Search across 11 crystals of space group I-4m2. Target minimum direct gap: 0.52 eV ± 0.10 eV. Each candidate is run with HSE06 in VASP 6.6.1. Before this step, each structure was relaxed with r2SCAN.

Available beforehand: mean atomic mass for every candidate.

| candidate | mean atomic mass (u) |
|---|---|
| In2CuAsTe2 | 104 |
| MgCd4Se5 | 87 |
| AlGa2Sb3 | 89 |
| AlIn2Sb2As | 96 |
| Ga2InAsP2 | 65 |
| Al3SbAs2 | 59 |
| NbAlO4 | 31 |
| AlIn2AsP2 | 66 |
| LuNbSiGeO8 | 41 |
| Al3Ga2As5 | 60 |
| Mg3Hg2Se5 | 87 |

Earlier results for crystals of space group I-4m2 show that a higher mean atomic mass mostly comes with a smaller minimum direct gap. This guides the choice of candidate.

Starting with AlIn2Sb2As, the minimum direct gap comes out as 0.72 eV.

Result too high. Next candidate In2CuAsTe2, mean atomic mass 104 u, higher than before. Result 0.58 eV.

Target met. This crystal ends the search after two runs.